# A search of crystals that contain indium for a given band gap

Task: find which of 13 crystals that contain indium has a band gap of 1.83 eV, within 0.07 eV. Band gap is calculated one candidate at a time with LDA in Quantum ESPRESSO.

The table lists the mean nearest-neighbour distance of every candidate, taken from earlier calculations.

```
candidate   structure  mean nearest-neighbour distance (Å)
InAs         wurtzite                                 2.61
In4AsP3          Amm2                                 2.53
GaInAs2         P-4m2                                 2.49
In2TeSe           R3m                                 2.71
GaIn2P3          P3m1                                 2.43
AlGa2InAs4      I-42m                                 2.45
Al3InN4         Pm-3m                                 2.11
NaInS2           R-3m                                 2.66
Al4GaInP6        P3m1                                 2.36
AlGa4InN6          Cm                                 1.93
GaInSe2        I4/mcm                                 2.59
In3AsPN          P3m1                                 2.35
InAg          WC type                                 2.87
```

The choice is guided by earlier results for crystals that contain indium: where the mean nearest-neighbour distance is larger, the band gap is mostly smaller. First run: NaInS2, giving 1.68 eV. The result is below target. Next is InAs, with a smaller mean nearest-neighbour distance of 2.61 Å, giving 0.00 eV. For InAs, the result departs from the target despite its mean nearest-neighbour distance. The search goes on. Al3InN4 follows, chosen for its smaller mean nearest-neighbour distance of 2.11 Å. Result: 1.85 eV. That meets the target within the tolerance. This crystal is the one sought, and the search ends here.